## Share of S replaced by Se as a control on the density of Cd4TeS3 (Pmm2)

Using r2SCAN in VASP, we look for the share of S replaced by Se that brings the density of Cd4TeS3 (Pmm2) to 5.49 g/cm³, within 0.03 g/cm³. The answer has to come from a fixed set of settings, because runs are possible only at 0, 33.3, 66.7 and 100 %.

Our first setting is 66.7 %. It gives 5.41 g/cm³. We fall short of the target, but one point does not tell us which way to move. A second run at 100 % gives 5.56 g/cm³. The target, 5.49 g/cm³, lies between the results for 66.7 % and 100 %, but neither is within the tolerance. The closest is 100 %, with 5.56 g/cm³. A straight line between the two results reaches the target at about 84 %.